Calculations with GPAW, using PBE, are performed candidate by candidate in order to find which of 13 films that contain calcium has a surface energy of 0.401 J/m², within 0.040 J/m².

The table below lists the mean nearest-neighbour distance of each candidate, taken from calculations carried out previously.

```
candidate        crystal structure    film  mean nearest-neighbour distance (Å)
CaCdF4(100)                   Pmmn   7.8 Å                                2.296
CaAl2Ge2(11-20)              P-3m1   4.2 Å                                2.637
Cs2CaZnBr6(110)              Fm-3m  11.8 Å                                2.833
SrCa(110)                   P4/mmm  11.5 Å                                3.982
CaCo2As2(101)               I4/mmm   3.7 Å                                2.381
CaHfPN(11-20)                  R3m   3.5 Å                                2.235
CaSc2CO2(100)               I4/mmm   3.9 Å                                2.100
Ca2As(100)                  I4/mmm   6.9 Å                                3.029
Ca2TeSe(11-20)                R-3m   6.5 Å                                2.999
Sr3Ca(111)              Cu3Au type  10.2 Å                                4.080
CaPbB4C4(100)                 I422  10.8 Å                                1.738
CaCo2Ge2(101)               I4/mmm   3.7 Å                                2.419
CaCd2P2(11-20)               P-3m1   6.5 Å                                2.669
```

In earlier results for films that contain calcium, the mean nearest-neighbour distances and surface energies have mostly moved in opposite directions, a larger mean nearest-neighbour distance usually meaning a lower surface energy. The selection follows this pattern.

First in line is Ca2TeSe(11-20), with a calculated surface energy of 0.714 J/m².

The next candidate, Ca2As(100), has a larger mean nearest-neighbour distance, namely 3.029 Å, since the last result was too high. Its value is 0.611 J/m².

As the result exceeds the target, the next candidate should have a larger mean nearest-neighbour distance. SrCa(110), with 3.982 Å, yields 0.387 J/m².

The result agrees with the target of 0.401 J/m² to within the tolerance, so this crystal is the one required.